This entry determines, by calculations with PBEsol in ABINIT 10.8.3, the biaxial strain in the (001) plane that brings the volume per atom of SrTe (rock salt) to 37.059 Å³ within 0.100 Å³. The available runs are limited to the settings -1.6, -0.8, 0, +0.8 and +1.6 %.

The search begins at -0.8 %, which gives 35.557 Å³.

It is known that stretching a crystal usually gives it more volume. With the current value too low, the appropriate next setting is therefore +0.8 %, giving 36.567 Å³.

A straight line through the last two runs reaches the target at about +1.58 %. The nearest available setting, +1.6 %, gives 37.078 Å³.

That result lies within the tolerance, and the search is complete.